Aim of these runs: find the share of Zn replaced by Cd at which the mean nearest-neighbour distance of ZnS (wurtzite) comes to 2.400 Å within 0.010 Å. Method: PET-OMat-S+D3(BJ), program: UPET 0.3.1. I can only run the calculations at 0, 33.3, 66.7, 83.3 and 100 %.

I start at 0 %, which gives 2.330 Å.

With the first run at an end of the range and its value too low, only settings on one side remain. I tried 66.7 % and got 2.402 Å.

That is inside the tolerance, and I need no further runs.